# Finding the strain along [0001] under uniaxial stress at which ZnS (wurtzite) reaches a target transverse strain

The question addressed here is the strain along [0001] under uniaxial stress needed for the transverse strain of ZnS (wurtzite) to reach -0.16 % within 0.04 %. It is answered by Stillinger-Weber calculations run in LAMMPS 22 Jul 2025. Calculations are available only at -1, -0.5, +0.5 and +1 %.

Beginning at -0.5 %, the calculation returns 0.19 %. So far the value is too high. It is known that a crystal that is stretched in one direction usually shrinks across it. The next run accordingly used +0.5 % and obtained -0.17 %.

This lies within the tolerance, and the search ends after two runs. Interpolation between the runs places the exact value of -0.16 % at about +0.472 %.